We seek the strain along [11-20] under uniaxial stress at which BaSi2 (CdI2 type) has a transverse strain of −0.417 %, to within 0.040 %, and determine it with r2SCAN calculations in GPAW 26.7.0. Only a discrete set of settings can be examined here, namely -1.6, -0.8, +0.8 and +1.6 %.

We begin at +0.8 % and obtain −0.233 %. The value so far is too high. Since a crystal that is stretched in one direction usually shrinks across it, the next setting lies on the side that corrects this, and it is +1.6 %. It gives −0.443 %. That is within the tolerance, and the search stops here. An interpolation between the runs places the exact value of −0.417 % at about +1.501 %.